Crystals that contain selenium: search for a given mean nearest-neighbour distance

Goal: find among 12 crystals that contain selenium a crystal whose mean nearest-neighbour distance is 2.606 Å, within 0.020 Å. Each candidate was calculated separately with PET-MAD-S 1.6+D3(BJ) in UPET.

The table below gives the known mean atomic mass of each candidate.

```
candidate    structure  mean atomic mass (u)
Bi2Sb2Te5Se         Cm                   138
ZrHf3Se8          C2/m                   105
Mg4TeSeS2           Pm                    46
Zn5Hg2Te6Se       Imm2                   112
MoSeS            P-6m2                    69
Hf2SeS3             Cm                    89
GaAgSe2          I-42d                    84
Zr3Se2S4           P-1                    62
HfSn3SeS7         P3m1                    70
In2TeSe            R3m                   109
BiSb3Te3Se3         Cm                   119
Bi2TeSeS           R3m                   131
```

We used a trend from earlier results for crystals that contain selenium: those with a higher mean atomic mass mostly have a larger mean nearest-neighbour distance.

We started with Mg4TeSeS2, which gave 2.496 Å.

The value was below the target. We moved to a higher mean atomic mass and took Zr3Se2S4 (62 u), which gave 2.590 Å.

This was the crystal we were looking for, so the search ended after two runs.